The change in volume per atom of point defects in crystals that contain titanium and the search for a specified value

Which of 13 point defects in crystals that contain titanium has a change in volume per atom of -1.196 %, to within 0.090 %? To answer this, candidates are calculated one after another with PBE+D3(BJ) in VASP. For each candidate, the distance to the site's neighbours is available from earlier calculations. The values are as follows.

| candidate | crystal structure | defect | mean distance to neighbours (Å) |
|---|---|---|---|
| TiSn3Se5S3 | P3m1 | Sb-doped, cell of 36 atoms | 2.69 |
| HfTiSe3S | P3m1 | Sb-doped, cell of 24 atoms | 2.81 |
| Ti2Pt3Se10 | P-3m1 | 16.7% Al | 2.55 |
| HfTiSe4 | P-3m1 | Bi-doped, cell of 24 atoms | 2.93 |
| TiSn2Se2S4 | Cm | 16.7% Cl | 2.70 |
| TiMo3Te8 | Pm | 12.5% Bi | 2.90 |
| TiSnS4 | P-3m1 | V-doped, cell of 24 atoms | 2.41 |
| TiMoSeS3 | P3m1 | As-doped, cell of 24 atoms | 2.60 |
| TiS3 | P2_1/m | 16.7% Cl, +0.75% biaxial strain in the (001) plane | 2.43 |
| TiS2 | CdI2 type | 11.1% Sc, +3% biaxial strain in the (0001) plane | 2.53 |
| TiPI | P3m1 | S-doped, cell of 27 atoms | 2.42 |
| ZrTiTe4 | P2/m | V-doped, cell of 24 atoms | 2.76 |
| Hf2TiS6 | C2/m | I-doped, cell of 27 atoms | 2.88 |

Among point defects in crystals that contain titanium, a larger distance to the site's neighbours has in earlier results mostly gone with a larger change in volume per atom, and the selection is guided accordingly.

1. Starting with V-doped ZrTiTe4, one obtains a change in volume per atom of -0.596 %.
2. The value is above the target. A smaller distance to the site's neighbours is therefore sought, and Sb-doped TiSn3Se5S3 (2.69 Å) is calculated next, giving 0.301 %.
3. The result for Sb-doped TiSn3Se5S3 moved away from the target, contrary to the rule of thumb. The distance to the site's neighbours is evidently not the only factor, and the search continues. As the result exceeds the target, the next candidate should have a smaller distance to the site's neighbours. TiS3 with 16.7% Cl, at 2.43 Å, is chosen and yields -0.078 %.
4. Since the result is too high, the search moves to a smaller distance to the site's neighbours. The candidate V-doped TiSnS4, whose distance to the site's neighbours is 2.41 Å, gives -1.232 %.

It is thus the crystal that was sought, and the search ends here.